Target: energy above the bulk of 0.218 J/m², within 0.006 J/m², among 10 sheets that contain antimony. Method LDA, program VASP, one candidate per run. Values of layer spacing for the candidates are known from earlier calculations and are given in the following table.

```
candidate,form,layer spacing (Å)
Sb2TeSeS,3 layers,9.278
SnSb2Te4,2 layers,13.526
SnBiSbS4,2 layers,12.276
Sb2S3,2 layers,8.819
BiSbTe2Se,2 layers,9.775
GeSb2Te4,2 layers,13.479
BiSbS3,2 layers,8.945
Sb2IBrO2,2 layers,8.494
Sb2Te3,2 layers,9.898
BiSbSe3,2 layers,9.282
```

In earlier results for sheets that contain antimony, the energy above the bulk is mostly higher where the layer spacing is larger. This was taken as a guide for the search among sheets that contain antimony.

The search begins with SnSb2Te4, which gives 0.318 J/m². Since the result is too high, BiSbTe2Se follows, its layer spacing being smaller at 9.775 Å. It gives 0.296 J/m². To bring the value down, Sb2IBrO2 is calculated (layer spacing 8.494 Å, smaller): 0.175 J/m². From a straight line through the latest two points, a layer spacing of about 8.949 Å is expected. BiSbS3 (8.945 Å) is calculated next: 0.218 J/m². With this result the search ends, since this crystal is the one being looked for.